Target: volume per atom of K2ZrZnO4 (F-43m) equal to 20.3 Å³, within 0.1 Å³. The pressure needed is found from PBEsol calculations in SIESTA 5.4.2. Only the settings 0, 1.5, 3 and 6 GPa are available for calculation.

Starting at 0 GPa, a value of 22.0 Å³ is found. Because pressure lowers the volume per atom, and the value obtained so far is too high, the search was moved to 1.5 GPa. This run gave 21.5 Å³. The linear estimate is about 5.1 GPa. Nearest setting: 6 GPa. Result: 20.3 Å³. This meets the target of 20.3 Å³ within the tolerance. No further runs were made.